Which of the crystals of space group R-3 that contain oxygen has the Debye temperature we want

We're looking through 12 crystals of space group R-3 that contain oxygen for a Debye temperature of 603 K, with a tolerance of 20 K. The Debye temperature of each candidate is calculated with MACE-MPA-0+D3(BJ) in MACE as we go.

Already known for each candidate is its mean atomic mass, shown below.

```
candidate,mean atomic mass (u)
NaTaO3,50.39
Mg6TeSeO12,27.22
CaZrO3,35.86
NaLiN2O6,15.39
Li2NbVO6,25.37
La2MnCdO6,54.12
La2SnPbO6,69.97
ScGaO3,32.54
La2TiPbO6,62.89
Ca2ScBiO6,43.01
La2AlGaO6,47.05
ScAlO3,23.99
```

Because earlier results for crystals of space group R-3 that contain oxygen show a higher mean atomic mass mostly paired with a lower Debye temperature, the mean atomic mass guides which candidate to try.

We start with CaZrO3, whose Debye temperature comes out as 487 K. The result lies below the target. The next candidate therefore has a lower mean atomic mass, namely ScAlO3 at 23.99 u, and gives 771 K. From a straight line through the last two results, we'd want a mean atomic mass around 31.01 u. That points to ScGaO3 (32.54 u), with a result of 590 K. This is the crystal that meets 603 K, and we stop.